The target is a minimum direct gap of 2.13 eV for Sc4N3F3 (C2), within 0.01 eV, and the setting to be found is the strain along [100] under uniaxial stress. All runs use PBE in SIESTA 5.4.2. The calculations were performed on crystal structures previously relaxed with PBEsol. Calculations can be run only at the following settings: -2, -1, 0, +1 and +2 %.

At 0 %, the first calculation gives 2.15 eV.

The result is too high. To see which way to move, a second run is made at +1 %, giving 2.09 eV. The target of 2.13 eV falls between the results of neighbouring settings 0 % and +1 %. Neither of these is within the tolerance, and there is no setting in between, so the search stops here. The closer of the two is 0 %, with 2.15 eV. On a straight line between the two results, 2.13 eV would be reached at about +0.3 %.